**Selecting among crystals that contain oxygen a crystal with a chosen heat capacity at 300 K**

Here we search 13 crystals that contain oxygen for one with a heat capacity at 300 K of 22.76 J/(K·mol of atoms), accepting a deviation of 0.30 J/(K·mol of atoms). The calculations, made one candidate at a time, use PBEsol in VASP. The table below lists the volume per atom of each candidate, as known from earlier calculations.

```
candidate          volume per atom (Å³)
Ni3O2 (R-3m)                      10.79
Al3GaO6 (R3)                       8.84
ScNbO4 (P2/c)                     11.53
PdO (P4_2/mmc)                    12.29
MgO (P4_2/mnm)                    12.41
InAuO2 (P6_3/mmc)                 14.66
ZnCO3 (R-3c)                       9.35
CdCO3 (R-3c)                      11.49
InCu3Rh2O6 (C2/m)                 12.21
MgSnB2O6 (R-3)                     9.62
BaO (zinc blende)                 25.14
SnO2 (rutile)                     12.21
Ba2CuIO2 (R-3m)                   26.83
```

Earlier results for crystals that contain oxygen show that those with a larger volume per atom mostly have a higher heat capacity at 300 K. We use this trend to guide our choice. A first calculation is made for ZnCO3. The result is 16.01 J/(K·mol of atoms). This is too low, so we next choose a crystal with a larger volume per atom: BaO, whose volume per atom is 25.14 Å³. It gives 22.81 J/(K·mol of atoms). This crystal therefore meets the target of 22.76 J/(K·mol of atoms), and the search is complete. It took two runs.